## Which of the crystals that contain aluminium has the wanted Debye temperature

Problem: which of the 8 crystals that contain aluminium has a Debye temperature of 536.51 K, to within 9.00 K? The Debye temperature is calculated with PET-OMat-S in UPET, one candidate at a time. For every candidate the mean atomic mass is known in advance:

<table>
<tr><th>candidate</th><th>mean atomic mass (u)</th></tr>
<tr><td>HfAlAu (half-Heusler)</td><td>134</td></tr>
<tr><td>ScAl2Ga2N5 (C2/m)</td><td>31</td></tr>
<tr><td>MnAlCo2 (Pm-3m)</td><td>50</td></tr>
<tr><td>AlRuBi2O6 (R-3)</td><td>64</td></tr>
<tr><td>TaAl (P4/mmm)</td><td>104</td></tr>
<tr><td>Al6Co2Ni (P-31m)</td><td>38</td></tr>
<tr><td>Al4Ni2AgRu (R-3m)</td><td>54</td></tr>
<tr><td>TiAl5Cu (P4/mmm)</td><td>35</td></tr>
</table>

Earlier results for crystals that contain aluminium show that those with a higher mean atomic mass mostly have a lower Debye temperature. This guides the choice.

1. The first candidate is Al4Ni2AgRu. Its Debye temperature comes out at 410.69 K.
2. The value is too low. Moving to a lower mean atomic mass, ScAl2Ga2N5 (31 u) gives 778.47 K.
3. Linearly, the target corresponds to a mean atomic mass of about 46 u. Among the remaining crystals, MnAlCo2, with 50 u, is nearest. It gives 531.92 K.

Result: MnAlCo2 gives 531.92 K, which meets the target. Three runs were needed in all.